Searching films with (001) faces for a wanted electron affinity

In this part we want to find which of 8 films with (001) faces has an electron affinity of 4.653 eV, within 0.200 eV. The electron affinity is calculated for one candidate at a time with PBE in CP2K. All crystal structures come from an earlier relaxation with PBEsol.

Earlier calculations give us the band gap of each candidate, listed in the following table.

| candidate | crystal structure | film | band gap (eV) |
|---|---|---|---|
| TaAlO4(001) | C2/m | 6.2 Å | 4.4 |
| ZnSn2O5(001) | Cmcm | 10.3 Å | 0.8 |
| CaMgO4(001) | P2_1/c | 7.8 Å | 3.1 |
| CdSnO3(001) | Pnma | 11.0 Å | 0.7 |
| TaNO(001) | P2_1/c | 7.7 Å | 1.9 |
| Hf3SnO8(001) | Immm | 10.2 Å | 1.8 |
| MgZr2O5(001) | Cmcm | 10.4 Å | 3.9 |
| NbAlO4(001) | C2/m | 12.3 Å | 3.3 |

Previous results for films with (001) faces suggest that the band gap and the electron affinity tend to move in opposite directions: a larger band gap mostly means a smaller electron affinity. We let this guide our choice.

The first candidate is ZnSn2O5(001), and its electron affinity comes out as 5.816 eV. This is too high, so next we tried a crystal with a larger band gap: Hf3SnO8(001), whose band gap is 1.8 eV. It gives 5.260 eV. A straight line through the last two results puts the target at a band gap of about 2.9 eV. Of the candidates left, CaMgO4(001) comes nearest (3.1 eV), and it gives 1.353 eV. Drawing a straight line through the two latest results, we expect the target near a band gap of 2.0 eV. The closest remaining candidate is TaNO(001) at 1.9 eV, which gives 4.956 eV. In the end the search came up empty. To hit 4.653 eV, we would need a crystal whose band gap is between 1.9 eV and 3.1 eV, going by the trend in our results and the rule we followed. There is no untried candidate in that range, so we stopped after four runs. The closest value we saw was 4.956 eV, for TaNO(001).